# The work function of films that contain silicon and the search for a wanted value

This section searches 10 films that contain silicon for one with a work function of 4.2 eV, to within 0.1 eV. Candidates are calculated one at a time with PBEsol in GPAW. For each candidate, the mean nearest-neighbour distance is already known from earlier calculations. These values are listed below.

```
candidate,crystal structure,film,mean nearest-neighbour distance (Å)
Fe2SiGe(010),Pmn2_1,5.5 Å,2.373
SrYAl4Si4(11-20),–,"8 Å, Y at the surface",2.597
TiIrSi2(010),P2_1/m,8.0 Å,2.413
W2MoSi5Ge(010),Cm,4.6 Å,2.509
CoNiSi4(110),I4_1/amd,5.7 Å,2.293
TaSiC2(10-10),P6_3mc,13.9 Å,1.925
TiNbSi2(010),Cmmm,6.7 Å,2.573
Ti2SiGe(100),Pmn2_1,9.2 Å,2.490
TiMoSi2(010),P-6m2,7.3 Å,2.508
Hf2GaSi(100),Pmn2_1,5.6 Å,2.613
```

Among films that contain silicon, earlier results show that those with a larger mean nearest-neighbour distance mostly have a smaller work function. This trend guided the choice of candidates.

Starting with TiIrSi2(010), the calculated work function is 4.9 eV.

This is too high, so a crystal with a larger mean nearest-neighbour distance is tried next: Hf2GaSi(100), whose mean nearest-neighbour distance is 2.613 Å. It gives 4.2 eV.

Since this lies within the tolerance, the crystal in question is the one sought, and the search stops after two runs.